This section looks for one among 12 tungsten-doped crystals that contain nitrogen with a change in volume per atom of -0.901 %, within 0.100 %. Candidates are calculated one at a time with PET-OMat-S in UPET.

The table below lists the distance to the site's neighbours of each candidate. These values come from earlier calculations.

| candidate | crystal structure | defect | mean distance to neighbours (Å) |
|---|---|---|---|
| Hf7TiC4N4 | Pmm2 | W-doped, cell of 32 atoms | 2.2614 |
| InN | wurtzite | W-doped, cell of 36 atoms | 1.9243 |
| TaN | P6_3/mmc | W-doped, cell of 32 atoms | 2.1840 |
| Zr2Hf2CN3 | R-3m | W-doped, cell of 32 atoms | 2.2769 |
| Ti5C2N3 | C2/m | W-doped, cell of 30 atoms | 2.1600 |
| NbMoCN | R3m | W-doped, cell of 28 atoms | 2.1111 |
| GaN | wurtzite | W-doped, +0.75% biaxial strain in the (0001) plane, cell of 36 atoms | 2.0330 |
| TaNbCN | R3m | W-doped, cell of 28 atoms | 2.2418 |
| Re3N | Amm2 | W-doped, +3% biaxial strain in the (11-20) plane, cell of 32 atoms | 2.8124 |
| MoN | Amm2 | W-doped, −3% biaxial strain in the (10-10) plane, cell of 32 atoms | 2.1365 |
| Ti2CrN3 | P-3m1 | W-doped, cell of 24 atoms | 2.1270 |
| ZrHfVN3 | P3m1 | W-doped, cell of 24 atoms | 2.2477 |

Earlier results for tungsten-doped crystals that contain nitrogen show that those with a larger distance to the site's neighbours mostly have a smaller change in volume per atom. This guides the choice. The search starts with W-doped ZrHfVN3. It gives -1.602 %. This falls short of the target. The next crystal, W-doped NbMoCN, has a smaller distance to the site's neighbours of 2.1111 Å. Its result is -0.197 %. On a straight line through the last two points, the target lies at a distance to the site's neighbours of about 2.1795 Å. W-doped TaN, with 2.1840 Å, is nearest among those left. Its result is -0.382 %. The value is too high. So the search moves to a larger distance to the site's neighbours. The next candidate is W-doped TaNbCN (2.2418 Å), which gives -0.431 %. The search ended without a match. From the results so far and the search rule, the wanted crystal should have a distance to the site's neighbours between 2.2418 Å and 2.2477 Å. None of the untried candidates lies in that range. The closest result was that of W-doped TaNbCN, with -0.431 %.